Find the biaxial strain in the (001) plane that brings the minimum direct gap of ZrO2 (Pca2_1) to 3.928 eV within 0.004 eV. Calculations use PBEsol in VASP 6.6.1. We may carry out runs at -1.5, -1, -0.5 and 0 % and at no intermediate or additional settings.

A first calculation at −1 % yields 3.900 eV. The value is below the target. With a single run the direction is unknown, so we try −0.5 %, which gives 3.930 eV. That is close enough to the target, so we stop here. Interpolation between the runs puts the exact value of 3.928 eV at about −0.533 %.